We run VASP with PBEsol on C (diamond) and change the biaxial strain in the (001) plane until the in-plane stress lands on -10.68 GPa, within 2.00 GPa. Here the calculations cover -1.6, -0.8, +0.8 and +1.6 % and no other settings.

Running first at +0.8 %, we get 9.11 GPa. Right now we are too high. Here the physics helps: more stretching needs more tensile stress. That points us to -1.6 %, which gives -19.91 GPa. A straight line through the last two runs hits the target at about -0.84 %. The nearest setting we can use is -0.8 %, and it gives -9.66 GPa. We now hit -10.68 GPa within the tolerance, which finishes the search after three runs.